Using PBEsol in SIESTA, we search for the strain along [001] under uniaxial stress that gives BaTi2PbO6 (Pmm2) a density of 7.079 g/cm³, within 0.008 g/cm³. The choice is limited to -2, -1, 0, +1 and +2 %, because runs were possible only at these settings.

The first run, at 0 %, gives 7.102 g/cm³. Up to this point the value was too high. It is known that stretching a crystal usually lowers its density, so the search moved to +2 % and obtained 7.020 g/cm³.

A linear estimate based on the last two runs points to about +0.6 %. We therefore run at +1 %, the closest available setting, and obtain 7.061 g/cm³. The target of 7.079 g/cm³ lies between the results for 0 % and +1 %, which are neighbours among the available settings. Neither result is within the tolerance, so the search found no matching setting. The nearest is +1 % at 7.061 g/cm³, and linear interpolation puts the target at about +0.6 %.